The aim is to find the pressure that brings the mean nearest-neighbour distance of Si5Ge2Sn2C (Imm2) to 2.306 Å, within a tolerance of 0.003 Å. The calculations are carried out with PBEsol in the unnamed plane-wave code. Calculations could be carried out only at the following settings: 0, 1.5, 3 and 6 GPa.

The series began at 0 GPa, with a result of 2.319 Å. Given that pressure usually brings the atoms closer together, a value that is too high indicates on which side the next setting should lie. Accordingly, 1.5 GPa was chosen and gave 2.305 Å. The target is thus met within the tolerance, and the search concludes. Interpolating between the runs, exactly 2.306 Å would be reached at about 1.39 GPa.